Electron affinity screening across films with (001) faces

Which of these 13 films with (001) faces reaches an electron affinity of 2.4 eV, to within 0.2 eV? Candidates were calculated one by one, HSE06@PBE in GPAW. The structures had been relaxed with PBEsol beforehand.

Each candidate already has a calculated band gap from earlier work. These are the values:

| candidate | crystal structure | film | band gap (eV) |
|---|---|---|---|
| LiF(001) | rock salt | 4.0 Å | 8.70 |
| MgWO4(001) | P2/c | 9.9 Å | 5.04 |
| Ca3Mo3Se4O8(001) | – | 8 Å, Se at the surface | 2.08 |
| GeSnO4(001) | P2_1/c | 5.1 Å | 2.56 |
| GeO2(001) | P4_12_12 | 5.4 Å | 3.81 |
| NaH(001) | rock salt | 12.0 Å | 4.11 |
| NbGaO4(001) | C2/m | 12.6 Å | 5.35 |
| CsCNO(001) | Pnma | 11.2 Å | 5.68 |
| PbI2(001) | rutile | 9.5 Å | 2.76 |
| Zr3Hf2O10(001) | – | 8 Å, Hf at the surface | 5.05 |
| TaNO(001) | C2/m | 12.8 Å | 2.91 |
| Rb2CaH4(001) | I4/mmm | 7.3 Å | 4.04 |
| SiO2(001) | rutile | 8.1 Å | 4.55 |

The choice is guided by earlier results for films with (001) faces, where a larger band gap mostly came with a smaller electron affinity. First candidate: MgWO4(001), with an electron affinity of 3.4 eV. Since the value is too high, a larger band gap is needed. CsCNO(001), with 5.68 eV, gives 1.0 eV. Linear estimate from the last two points: band gap about 5.31 eV. Nearest candidate left: NbGaO4(001) at 5.35 eV. Result: 2.7 eV. Result after three runs: no hit. Based on the values so far and the search rule, the crystal being sought should have a band gap between 5.35 eV and 5.68 eV, but none of the untried candidates falls in that range. Closest was NbGaO4(001) at 2.7 eV.